**Which pressure brings Th2P2SeS (P2_1/m) to the set mean nearest-neighbour distance**

The question is at which pressure the mean nearest-neighbour distance of Th2P2SeS (P2_1/m) comes to 2.839 Å, within 0.002 Å. It is settled by MACE-MPA-0 calculations run in MACE. Runs are possible only at 0, 1, 2, 3 and 4 GPa.

At 2 GPa the result is 2.828 Å.

Current result too low, and pressure usually brings the atoms closer together, so the search moves to 1 GPa. Result: 2.838 Å.

This is within the tolerance, so the search ends.